The task is to find, among 12 crystals of four elements, a crystal whose band gap is 3.578 eV to within 0.100 eV. The band gap is computed with PBE in Quantum ESPRESSO 7.5, one crystal after another. The crystal structures had been relaxed with r2SCAN before these calculations.

For each candidate we already have the mean atomic mass, which is shown here.

| candidate | structure | mean atomic mass (u) |
|---|---|---|
| Zn3CdTe2S2 | Cmm2 | 78.5 |
| Zn2Cd3Se2S3 | Cm | 72.2 |
| La2ScAlO6 | I4/m | 44.6 |
| Zn2SiGeN4 | P2_1 | 35.9 |
| Ba3ZrTi2Se9 | P4mm | 87.3 |
| ZrHfSn2O8 | P-1 | 52.9 |
| Ta3NbN4O4 | Cm | 63.0 |
| Ti3Nb2C2N3 | Imm2 | 39.5 |
| LaY5Al2O12 | Cm | 41.5 |
| TiNb3Al2Rh6 | P-3m1 | 83.2 |
| ZrTi2Pb3O9 | P4/mmm | 63.5 |
| Ba3HfSn2O9 | P-3m1 | 64.8 |

Previous results for crystals of four elements indicate that the band gap is mostly smaller when the mean atomic mass is higher. That helps us choose among the candidates.

Starting with Zn2Cd3Se2S3, we find a band gap of 1.007 eV. As the value falls short of the target, the next candidate is chosen with a lower mean atomic mass. This is LaY5Al2O12 (41.5 u), which yields 4.449 eV. The linear estimate through the last two points is a mean atomic mass of about 49.3 u. We calculate ZrHfSn2O8, whose mean atomic mass of 52.9 u is closest, and get 2.708 eV. A straight line through the last two results puts the target at a mean atomic mass of about 47.2 u. Of the crystals left, La2ScAlO6 comes nearest (44.6 u), and it gives 3.551 eV. That makes it the crystal we set out to find.